At what biaxial strain in the (0001) plane does Sn3TeSe2 (P-3m1) reach a volume per atom of 27.81 Å³, to within 0.04 Å³? To find out, we run PBEsol calculations in GPAW at several settings. The settings available for a run are -1.5, -0.75, 0, +0.75 and +1.5 %, and nothing in between.

The first run, at 0 %, gives 27.65 Å³. So far the value is too low, and stretching a crystal usually gives it more volume. That points to +0.75 % as the next setting, and it gives 27.83 Å³. This is within the tolerance of the target, so the search stops here.